At what strain along [0001] under uniaxial stress is the volume per atom of HfB2 (P6/mmm) equal to 9.963 Å³, within 0.010 Å³? PBE calculations in GPAW 26.7.0 give the answer. The available settings are -2.4, -1.6, -0.8 and 0 %, and no others can be run.

The first run, at 0 %, gives 9.990 Å³. So far the result is too high. Because stretching a crystal usually gives it more volume, the search moves to −0.8 %, which gives 9.941 Å³. No setting meets the target. −0.8 % and 0 % are neighbours, and the target lies between their results, but neither is within the tolerance. The closest is −0.8 %, with 9.941 Å³. A straight line between the two results reaches 9.963 Å³ at about −0.44 %.